Calculations with rev-vdW-DF2 in VASP 6.6.1 are used to find out at which biaxial strain in the (0001) plane the strain normal to the plane of Ga2Ge2Te5 (P-3m1) equals -1.3 %, to within 0.2 %. No run can be made at settings other than -2, -1, +1 and +2 %.

At -1 %, the first calculation gives 1.0 %. The next setting follows from the fact that a crystal that is stretched in a plane usually gets thinner across it. Since the value so far is too high, the run is made at +2 %, and the result is -2.6 %.

A linear estimate from the last two results places the target near +0.9 %. The next run is therefore at +1 %, the closest setting available, and it gives -1.3 %. This value matches -1.3 % within the tolerance, which ends the search.